Objective: a minimum direct gap of 2.315 eV ± 0.050 eV for ZnTe (zinc blende), reached by adjusting the thickness of a film with (110) faces. Method: PBE, run in GPAW. Only 4.4, 8.7, 13.1 and 17.5 Å are available as settings for the runs.

Run 1 at 13.1 Å: 1.540 eV. Below target. A run at 4.4 Å is added to determine the direction and returns 2.346 eV. That meets the target of 2.315 eV within the set tolerance, so no further runs are needed.